At which thickness of a film with (10-10) faces does the density of states near the Fermi level of NiMoP2 (P6_3/mmc) come to 0.55 states/eV per atom, to within 0.01 states/eV per atom? Calculations with PBE in VASP 6.6.1 are used to answer this. Calculations are available only at the following settings: 5.8, 8.7, 11.6 and 14.5 Å.

Starting at 14.5 Å, the value obtained is 0.45 states/eV per atom. At the extreme setting used first, the value was too low. This leaves only the settings on one side to be tried. The run at 11.6 Å gives 0.46 states/eV per atom. Although the last step brought the value closer to the target, it was insufficient, and a run at 8.7 Å, further along, follows. It yields 0.55 states/eV per atom. The deviation from the target is within the tolerance, and the search stops here.